The goal is an electron affinity of 4.255 eV, within 0.060 eV. There are 12 films with (11-20) faces to choose from, and each is calculated with LDA in CP2K only when needed. The crystal structures were relaxed beforehand with PBEsol, a different method from the one used for these values. Known from earlier calculations, the band gap of each candidate is given in the following table.

| candidate | crystal structure | film | band gap (eV) |
|---|---|---|---|
| SiGe3Sn2(11-20) | P3m1 | 4.2 Å, H-capped | 1.84 |
| AlIn2P2N(11-20) | P3m1 | 3.8 Å | 1.79 |
| Ga2In2SbAs3(11-20) | R3m | 10.6 Å | 0.59 |
| Si3Ge2Sn(11-20) | P3m1 | 8.1 Å, H-capped | 1.21 |
| Si5Ge4C(11-20) | R3m | 3.8 Å | 0.60 |
| Zn4CdSe5(11-20) | R3m | 8.1 Å | 1.68 |
| AlGa2InSb4(11-20) | P3m1 | 11.0 Å | 0.85 |
| PbSbAsO6(11-20) | P312 | 5.1 Å | 2.66 |
| SiGe3(11-20) | P3m1 | 5.9 Å, H-capped | 1.98 |
| GaIn2As3(11-20) | P3m1 | 8.4 Å | 0.91 |
| GaInN2(11-20) | P3m1 | 10.1 Å | 0.75 |
| Al2PN(11-20) | P3m1 | 5.2 Å | 1.33 |

Earlier results for films with (11-20) faces show that those with a larger band gap mostly have a smaller electron affinity, and this guides the choice.

Starting with SiGe3(11-20), the result is 2.790 eV. Too low. A smaller band gap is needed, so Ga2In2SbAs3(11-20) (0.59 eV) is next, giving 4.293 eV. That is within the tolerance, so this crystal is the answer, found after two runs.